Search over pressure for a target maximum atomic spin moment in Co2Ir (I4/mmm)

At which pressure does the maximum atomic spin moment of Co2Ir (I4/mmm) reach 1.450 μB, within 0.005 μB? Calculations with PBEsol in FLEUR answer this. Sampling is restricted to 0, 2.5, 5 and 10 GPa, with nothing in between.

The search begins at 2.5 GPa, with a result of 1.473 μB. That is too high, and one run does not show which way to go, so a second run follows at 0 GPa. It gives 1.496 μB.

By a linear estimate, the target lies at about 5.0 GPa. Running at the nearest setting, 5 GPa, yields 1.450 μB. The target of 1.450 μB is met within the tolerance, and the search is complete after three runs.